**Adjusting pressure to obtain a given lattice parameter b for Hf2SiC (Pmmn)**

At which pressure does the lattice parameter b of Hf2SiC (Pmmn) reach 5.04 Å, within 0.01 Å? Calculations with r2SCAN in VASP are used to answer this. Calculations are available at 0, 3, 6 and 12 GPa and at no other settings.

We begin at 0 GPa, where the calculation yields 5.11 Å. With the current result too high, the next step follows from the fact that pressure usually shortens the lattice parameters. That step is 3 GPa, and its value is 5.07 Å.

Drawing a straight line through the two latest points, one expects the target at roughly 5.3 GPa. At 6 GPa, the nearest setting available, the calculation gives 5.04 Å. The target of 5.04 Å is thereby met within the tolerance, after three runs in all.